# Determination of the biaxial strain in the (010) plane at which Ru2SiGe (P2_1) attains a given volume per atom

At what biaxial strain in the (010) plane does the volume per atom of Ru2SiGe (P2_1) come to 13.846 Å³? A result within 0.020 Å³ is accepted, and each run is made with r2SCAN in VASP. Calculations can be carried out at the following settings only: -1.2, 0, +1.2 and +2.4 %.

The first run, at 0 %, gives 13.693 Å³. It is known that stretching a crystal usually gives it more volume. With the current value too low, the setting is therefore moved to +2.4 %, and 14.023 Å³ is obtained.

Drawing a straight line through the two most recent results places the target at about +1.1 %. The calculation is carried out at +1.2 %, the setting closest to this, giving 13.851 Å³. The target of 13.846 Å³ is thus met within the tolerance, and the search is complete after three runs.

The runs are collected in the following table, in the order in which they were made.

```
strain (%)	volume per atom (Å³)
0	13.693
2.4	14.023
1.2	13.851
```